### A search among films with (11-20) faces for a prescribed ionisation energy

Which of 10 films with (11-20) faces has an ionisation energy of 5.201 eV, within 0.030 eV? To answer this, the ionisation energy is calculated candidate by candidate at the PBE+D4 level using VASP 6.6.1. The geometries used here were obtained from earlier relaxations with PBEsol.

Earlier calculations provide the band gap for every candidate, as summarised in the following table.

| candidate | crystal structure | film | band gap (eV) |
|---|---|---|---|
| Al2GaP2N(11-20) | P3m1 | 3.6 Å | 1.8 |
| KCaCO3F(11-20) | – | 8 Å, O at the surface | 3.9 |
| Cd2SeS(11-20) | R3m | 4.2 Å | 2.0 |
| K3Ca3Se2C3O7F3(11-20) | – | 8 Å, Se at the surface | 2.8 |
| MgCdTe2(11-20) | R3m | 9.2 Å | 2.0 |
| Ca2BrN(11-20) | R-3m | 5.5 Å | 0.6 |
| GaAs(11-20) | wurtzite | 10.0 Å | 1.2 |
| In2AsP(11-20) | R3m | 4.2 Å | 1.6 |
| InN(11-20) | wurtzite | 3.5 Å | 1.1 |
| K3Ca3C3S2O7F3(11-20) | – | 8 Å, S at the surface | 3.4 |

Previous results for films with (11-20) faces reveal a positive correlation: those with a larger band gap mostly exhibit a higher ionisation energy. This informs the order of evaluation. The initial calculation, for Cd2SeS(11-20), returns an ionisation energy of 5.790 eV. Since the result lies above the target, the next candidate should have a smaller band gap. The choice is GaAs(11-20) (1.2 eV), giving 5.070 eV. As this falls short of the target, a crystal with a larger band gap is chosen next: In2AsP(11-20), with 1.6 eV, which gives 5.195 eV. The result agrees with 5.201 eV within the tolerance, so this crystal is the one sought.